### Tuning the density of ZnCdHg2S4 (Amm2) by biaxial strain in the (100) plane

Target: a density of 6.221 g/cm³ within 0.020 g/cm³ for ZnCdHg2S4 (Amm2). Variable: biaxial strain in the (100) plane. Calculations: PET-OMAD-S+D3(BJ), UPET. Only the settings 0, +1.5, +3 and +4.5 % are available for calculation.

At 0 %, the first run gives 6.435 g/cm³. It is known that stretching a crystal usually lowers its density. With the value too high, the search moves to +3 %, which gives 6.261 g/cm³. The last step went the right way but not far enough, so +4.5 %, further on, is next. It gives 6.169 g/cm³. Between +3 % and +4.5 % there is no further setting, and the target of 6.221 g/cm³ lies between their results. Neither result is within the tolerance. The best available is +3 %, which gives 6.261 g/cm³. Interpolating linearly gives an estimate of about +3.7 % for the target.

Table of runs, in the order performed:

```
strain (%)  density (g/cm³)
0                     6.435
3                     6.261
4.5                   6.169
```